The strain along [1-100] under uniaxial stress is to be found at which HgO (P3_221) has an electronic permittivity of 5.711, within 0.005. Calculations are done with PBE+D3(BJ) in the unnamed code. No settings other than -0.75, 0, +0.75 and +1.5 % are available for runs.

At -0.75 %, the first result is 5.814. The result from the first run, made at one end of the settings, is too high. The search is thus confined to one side, and +0.75 % follows. The value obtained is 5.748. A linear estimate from the last two runs puts the target near +1.59 %. The closest setting available is +1.5 %, which gives 5.713. This is close enough to the target. The search was completed in three runs.